The target is a minimum direct gap of 2.186 eV for ScPb2SbO6 (Fm-3m), within 0.040 eV. The setting to vary is biaxial strain in the (001) plane. Each run uses PBEsol in VASP. The settings at which a calculation may be performed are restricted to 0, +1.5, +3 and +4.5 %.

At +1.5 %, the first run yields 2.456 eV. The value is above the target. The direction is not yet known. A second run at +3 % gives 2.258 eV. The last step went the right way but not far enough. So the next run is further on, at +4.5 %. It gives 2.073 eV. The search ends without a match. +3 % and +4.5 % are neighbouring settings. Their results bracket 2.186 eV. Both miss the tolerance. +3 % comes closest, with 2.258 eV. Linear interpolation puts the target at about +3.6 %.